### Finding the biaxial strain in the (11-20) plane for a target mean nearest-neighbour distance in InP (wurtzite)

At which biaxial strain in the (11-20) plane does the mean nearest-neighbour distance of InP (wurtzite) come to 2.5243 Å, within 0.0020 Å? This is answered with calculations in UPET, using PET-OMat-S+D3(BJ). Calculations are available only at -3, -2, -1 and 0 %.

The search starts at 0 %. The result is 2.5496 Å.

The last value was too high. It is known that stretching a crystal usually moves its atoms apart. We therefore try -2 %. With this setting the result is 2.5257 Å. The result lies within the tolerance. The search took two runs in total.